Calculations with LAK in VASP were used to find the thickness of a film with (100) faces that brought the electron affinity of GeO2 (rutile) to 6.22 eV, within 0.02 eV. Structures used here came from an earlier relaxation with PBE. Runs were possible only at 4.5, 6.7, 9 and 11.2 Å.

Run 1 was made at 11.2 Å and gave 6.29 eV. The result of the first run, made at an end of the range of settings, was too high. That left only the settings on one side. 9 Å was tried next and gave 6.21 eV. That met the target within the tolerance. The search was closed after two runs.